# A crystal with a chosen formation energy, picked from crystals of three elements

Search over 11 crystals of three elements for a formation energy of −2.10 eV/atom, within 0.10 eV/atom. Method: SevenNet-0+D3(BJ). Program: SevenNet 0.13.0. One candidate per run. The mean nearest-neighbour distance of each candidate is known from earlier calculations. The table lists them.

```
candidate          mean nearest-neighbour distance (Å)
MgNb2O6 (Pbcn)                                    1.91
LaLuO3 (P3m1)                                     2.27
LiBiO2 (I4_1/amd)                                 2.31
GaAlAs2 (Cm)                                      2.45
Mo2Se3S (C2/m)                                    2.47
CdHg4Te5 (I-4m2)                                  2.83
Zr3HfO8 (P-4m2)                                   2.09
GaAlN2 (P4/mmm)                                   2.05
Hf3TiSe8 (P1)                                     2.62
HfZn2O4 (spinel)                                  2.02
Sc3InO6 (Pc)                                      2.09
```

Trend for crystals of three elements: larger mean nearest-neighbour distance, mostly higher formation energy. Used to guide the search.

The first candidate is GaAlN2. Its formation energy is −0.83 eV/atom. The result is above the target. MgNb2O6 has a smaller mean nearest-neighbour distance (1.91 Å) and is tried next. It gives −2.70 eV/atom. By a straight line through the two latest results, the target lies near a mean nearest-neighbour distance of 1.95 Å. HfZn2O4 is closest among the rest, at 2.02 Å, and gives −2.23 eV/atom. The search ended without a match after three runs. The results so far and the search rule place the wanted mean nearest-neighbour distance between 2.02 Å and 2.05 Å. None of the untried candidates falls in that range. The closest result was that of HfZn2O4, with −2.23 eV/atom.